Screening of crystals that contain copper for a target minimum optical phonon frequency

It is to be found which of 12 crystals that contain copper reaches a minimum optical phonon frequency of 164.6 cm⁻¹ to within 3.0 cm⁻¹. For this, MACE-MPA-0 calculations in MACE are run on one candidate at a time. The bulk modulus of each candidate, as known from earlier calculations, is listed in the following table.

| candidate | structure | bulk modulus (GPa) |
|---|---|---|
| Al8CoCu3 | C222 | 111.3 |
| CaCu2GeSe2S2 | C2 | 46.6 |
| AlCoNiCu | F-43m | 164.8 |
| LaMnCu | Imma | 56.3 |
| Cu4Pt | R-3m | 156.9 |
| Al3CoNiCu | P3m1 | 164.0 |
| CoCu3 | Cmcm | 137.2 |
| Zn4CuO5 | R3m | 125.9 |
| TiCu9Pt2 | P4/mmm | 143.3 |
| Al4CuPt | P4/mmm | 105.7 |
| CoNi3Cu2Sn2 | Pm | 145.9 |
| Cu2Si | P-62m | 122.6 |

In choosing candidates, use is made of earlier results for crystals that contain copper, in which a higher minimum optical phonon frequency was mostly found where the bulk modulus was higher.

A first calculation was made for TiCu9Pt2, giving 69.4 cm⁻¹. The value is too low. The search moves to a higher bulk modulus. For AlCoNiCu, with 164.8 GPa, the result is 164.3 cm⁻¹. With this result, the crystal sought is identified, and the search is stopped.